## Selecting from crystals that contain indium by maximum zone-centre phonon frequency without LO shift

One at a time, 12 crystals that contain indium are calculated with MACE-MPA-0 in MACE 0.3.16 until one has a maximum zone-centre phonon frequency without LO shift of 788 cm⁻¹, within 20 cm⁻¹.

For each candidate, the bulk modulus is known from earlier calculations:

| candidate | bulk modulus (GPa) |
|---|---|
| In2CuSbSe2 (I-4m2) | 46.12 |
| AlInS3 (R32) | 82.74 |
| LuIn2N3 (Immm) | 167.33 |
| InAu2 (I4/mmm) | 91.63 |
| TaNbIn2Fe4 (R-3m) | 167.38 |
| Al3InCd2O8 (Cm) | 157.60 |
| In2AuSb3 (P-3m1) | 43.21 |
| InB3P4 (P-43m) | 112.04 |
| Sc2AlInN4 (P3m1) | 141.59 |
| YAl2InO6 (P-3m1) | 174.28 |
| Al2Ga2InSb5 (R3m) | 47.79 |
| LiInS2 (R-3m) | 53.74 |

In earlier results for crystals that contain indium, bulk modulus and maximum zone-centre phonon frequency without LO shift mostly rise together, a higher bulk modulus coming with a higher maximum zone-centre phonon frequency without LO shift. The next candidate is chosen accordingly. For TaNbIn2Fe4, the first candidate, the maximum zone-centre phonon frequency without LO shift is 223 cm⁻¹. The value is too low, so YAl2InO6 is tried next for its higher bulk modulus of 174.28 GPa. It gives 783 cm⁻¹. This crystal is the one looked for, found after two runs.